At which share of Al replaced by In does AlN (rock salt) attain a volume per atom of 8.218 Å³, within 0.200 Å³? The question was addressed by a series of PBEsol calculations in Quantum ESPRESSO. Of all conceivable settings, runs are possible only at 0, 25, 50, 75 and 100 %.

An initial calculation at 100 % resulted in 12.490 Å³. A value that was too high was obtained with the first run, which used an extreme setting. Settings on one side only are left to be tried. 50 % was run next and yielded 10.686 Å³. The change was in the right direction but insufficient, and 25 % was therefore tried next, yielding 9.599 Å³. The last step went in the right direction but not far enough, so the next run was made further on, at 0 %. It gave 8.294 Å³. The target of 8.218 Å³ is thereby met within the tolerance, and the search was stopped.